# Matching a wanted formation energy within crystals of space group Pm

Using PBE+D3(BJ) in GPAW, we calculate the formation energy of 13 crystals of space group Pm one after the other until one of them comes within 0.040 eV/atom of -0.298 eV/atom.

Below are the candidates together with their known mean atomic mass.

| candidate | mean atomic mass (u) |
|---|---|
| ZrHfSe6 | 93 |
| HfSn3Se5S3 | 85 |
| ReWTe4 | 147 |
| Ga2In6Te3Se5 | 100 |
| Re2W2SeS7 | 87 |
| WMoTe4 | 132 |
| TiWMo2Se8 | 88 |
| Bi4Sb4Te6Se5S | 126 |
| W2Mo2Te5S3 | 108 |
| Nb2Re2TeSe7 | 103 |
| Ti2V2SeS7 | 42 |
| TaMoS4 | 68 |
| Bi2Sb2TeSe2S3 | 104 |

In crystals of space group Pm, as earlier results show, the formation energy is mostly higher when the mean atomic mass is higher. This served as our guide in the search.

We start with Ga2In6Te3Se5, which gives -0.390 eV/atom. Too low, so we move to a higher mean atomic mass. The candidate W2Mo2Te5S3 has 108 u and gives -0.445 eV/atom. With W2Mo2Te5S3 the value went the wrong way, contrary to the rule of thumb. This shows that the mean atomic mass alone does not decide the result, and the search goes on. Since the value is too low, the next choice is Bi4Sb4Te6Se5S, with a higher mean atomic mass of 126 u. Its result is -0.272 eV/atom. This is within the tolerance of the target value, so this crystal is the one we wanted and no further candidates need to be checked.